### Searching crystals of space group R3 that contain oxygen for a chosen band gap

The aim is to find, among 12 crystals of space group R3 that contain oxygen, a crystal with a band gap of 2.438 eV, allowing 0.200 eV. Calculations with PBEsol in FLEUR are done for one candidate after another. The crystal structures entering these calculations had been relaxed with PBE in a prior step. Each candidate's mean atomic mass, known beforehand, appears in the table below.

| candidate | mean atomic mass (u) |
|---|---|
| MgZnSiGeO6 | 29 |
| AlRuBi2O6 | 64 |
| Zn2GePbO6 | 51 |
| LaTaPb2O6 | 83 |
| ScAl2InO6 | 31 |
| LuAl2GaO6 | 39 |
| Cd2GeSnO6 | 51 |
| LuTaPb2O6 | 87 |
| Al3InO6 | 29 |
| Al3GaO6 | 25 |
| Sc3GaO6 | 30 |
| GaIn3O6 | 51 |

For crystals of space group R3 that contain oxygen, earlier results indicate that the band gap is mostly smaller where the mean atomic mass is higher. This relation helps in choosing which candidate to try.

1. For LuTaPb2O6, the first candidate, the calculated band gap is 1.738 eV.
2. This is too low, so a crystal with a lower mean atomic mass is chosen next: LaTaPb2O6, with a mean atomic mass of 83 u. It gives 2.370 eV.

This crystal is therefore the one being looked for, and the search stops.